At what thickness of a film with (010) faces is the minimum direct gap of MgZn2CdS4 (Cm) equal to 3.659 eV, within 0.006 eV? We settle this with HSE06 calculations in VASP 6.6.1. The geometries come from an earlier relaxation with r2SCAN. In this set of calculations, runs are possible at 3.9, 5.9, 7.8 and 9.8 Å and nowhere in between.

Our first calculation is at 9.8 Å, and it gives 3.555 eV.

We started at the edge of the range and landed too low. From here the search can only go one way, so we try 5.9 Å. This gives 3.656 eV. This is within the tolerance, and no further runs are needed.